This brief records a search among 12 crystals that contain scandium for an effective hole mass of 3.181 mₑ (tolerance 0.060 mₑ). Each candidate is calculated in turn with VASP at the SCAN level. All calculations start from geometries previously relaxed with PBE. Previous calculations give the following band gaps for the candidates.

```
candidate             band gap (eV)
Y3Sc2Al6InN12 (P31m)          2.391
Sc3Al3In2N8 (Cm)              2.269
Sc2AlIn2N5 (I4mm)             0.593
YScAlN3 (C2/m)                0.785
Y3Sc3AlN7 (R3m)               0.536
Sc4GaIn2N7 (Imm2)             1.514
ScAlGa2In2N6 (Cm)             1.497
ScGa3In2N6 (Cm)               1.260
ScAl3In2N6 (Cm)               2.033
ScAlGaInO6 (Cm)               3.056
Sc2GaInO6 (Cm)                3.336
Y3ScAl6In2N12 (P31m)          2.205
```

For crystals that contain scandium, previous results indicate that the effective hole mass is mostly larger where the band gap is larger. The choice of candidates is guided accordingly.

Calculation begins with ScAlGa2In2N6, which gives 0.706 mₑ.

The result is too low, so a crystal with a larger band gap is taken next: Sc2GaInO6, with a band gap of 3.336 eV. It gives 3.182 mₑ.

This candidate satisfies the target within the tolerance, which completes the search after two runs.